## Finding a chosen formation energy among crystals that contain cadmium

The target is a formation energy of -1.82 eV/atom, within 0.05 eV/atom. There are 8 crystals that contain cadmium to choose from. Candidates are calculated one by one, using PBEsol in VASP 6.6.1. No calculation is needed for the mean atomic mass. It is known for every candidate, as listed.

```
candidate    structure  mean atomic mass (u)
CdBiBrO2        P2_1/m                 86.66
Zn6Cd2SeS7          Cm                 57.53
Cd2Sn2C3           R3m                 71.18
Mg2Zn2CdO5         R3m                 37.18
Cd2Co3Ni3N2       P4mm                 60.57
Cd7Ag            Fm-3m                111.84
In2CdSe4         I-42m                 93.99
Be3CdSe2S2         R3m                 45.19
```

Among crystals that contain cadmium, a higher mean atomic mass mostly goes with a higher formation energy. Earlier results show this. We use it to pick the next candidate.

First comes Zn6Cd2SeS7. Its result is -0.72 eV/atom.

That is too high. So the next crystal should have a lower mean atomic mass. The choice is Mg2Zn2CdO5, with a mean atomic mass of 37.18 u. It gives -1.85 eV/atom.

That is close enough to -1.82 eV/atom. So this crystal is the answer. It took two runs.